Which of the crystals of space group I-4m2 that contain selenium has the wanted formation energy

The target is a formation energy of -0.295 eV/atom, with a tolerance of 0.050 eV/atom. The candidates are 12 crystals of space group I-4m2 that contain selenium. The formation energy comes from PBEsol calculations in VASP 6.6.1, one crystal at a time. The mean atomic mass is available for all candidates before the search. The list follows.

| candidate | mean atomic mass (u) |
|---|---|
| ZnCd2Se3 | 87.85 |
| Zn5Se4S | 67.48 |
| Hg5Se4S | 135.09 |
| Hg3Pb2Se5 | 141.10 |
| Cd5Se4S | 91.00 |
| Zn5TeSe2S2 | 67.66 |
| Zn8Te4Se3S | 81.40 |
| SnBi2Se4 | 121.79 |
| RbZn2AsSe | 74.02 |
| Mg3SeS2 | 36.00 |
| Y2TeSe2 | 92.67 |
| Cd2HgTe2Se | 126.60 |

Earlier results for crystals of space group I-4m2 that contain selenium show that a higher mean atomic mass mostly goes with a higher formation energy. This guides the choice of candidates. The first candidate is Y2TeSe2. Its formation energy comes out at -1.476 eV/atom. This is too low. A crystal with a higher mean atomic mass is next: Hg3Pb2Se5, with 141.10 u. It gives -0.213 eV/atom. A straight line through the last two results puts the target at a mean atomic mass of about 137.96 u. Of the candidates left, Hg5Se4S comes nearest, with 135.09 u. It gives -0.191 eV/atom. The result for Hg5Se4S moved away from the target, against the rule of thumb. The mean atomic mass is not all that counts. As the value is too high, I went on to Cd2HgTe2Se, whose mean atomic mass of 126.60 u is lower. The calculation gives -0.344 eV/atom. The crystal meets the target. No further candidates are needed.